A screen of films that contain gallium for a chosen ionisation energy

Here the aim was an ionisation energy of 4.554 eV, within 0.100 eV, among 11 films that contain gallium. Each candidate was calculated in turn at the HSE06@PBE level in GPAW 26.7.0. For the geometries, we relied on an earlier relaxation with PBEsol. Earlier calculations provide the band gap for every candidate, as given below.

| candidate | crystal structure | film | band gap (eV) |
|---|---|---|---|
| GaCl2(001) | Pnna | 9.5 Å | 4.86 |
| AlGaInN3(001) | P2_1 | 14.7 Å | 2.82 |
| AlGaO3(11-20) | R-3 | 7.3 Å | 4.07 |
| AlGa2P2N(100) | Imm2 | 3.6 Å | 1.97 |
| LiGaSeS(100) | Pmn2_1 | 7.8 Å | 3.12 |
| Al3Ga2P4N(010) | Cm | 5.6 Å | 1.48 |
| AlGa2Sb3(110) | C222_1 | 5.8 Å | 0.64 |
| AlGa2P3(100) | I-4m2 | 3.9 Å | 2.81 |
| GaSb(10-10) | – | 11 Å, Sb at the surface | 0.90 |
| AlGa4InAs2P4(010) | Cm | 17.8 Å | 1.42 |
| Ga2Se3(0001) | P6_122 | 12.8 Å | 1.97 |

The choice of the next candidate was based on earlier results for films that contain gallium, in which a larger band gap mostly accompanies a higher ionisation energy.

Starting with AlGa2P2N(100), we obtain an ionisation energy of 5.716 eV. Being too high, the value calls for a smaller band gap. For AlGa2Sb3(110), with 0.64 eV, the result is 4.586 eV. With this result within the tolerance, the crystal meets the target of 4.554 eV, and no further candidates were examined.